This search finds the pressure for which the lattice parameter a of GaAlP2 (P3m1) equals 3.66 Å within 0.02 Å. Calculations: LDA, Quantum ESPRESSO. Calculations exist for 0, 5, 10 and 20 GPa and for no other settings.

At 20 GPa, the first run gives 3.61 Å. The value so far is too low. Since pressure usually shortens the lattice parameters, the next setting is 5 GPa. It gives 3.75 Å.

The linear estimate is about 14.6 GPa. We use 10 GPa, the nearest setting, and obtain 3.69 Å. No setting meets the target. 10 GPa and 20 GPa are neighbours, and the target of 3.66 Å lies between their results. Neither is within the tolerance. The closest is 10 GPa, with 3.69 Å. A straight line between the two reaches 3.66 Å at about 13.7 GPa.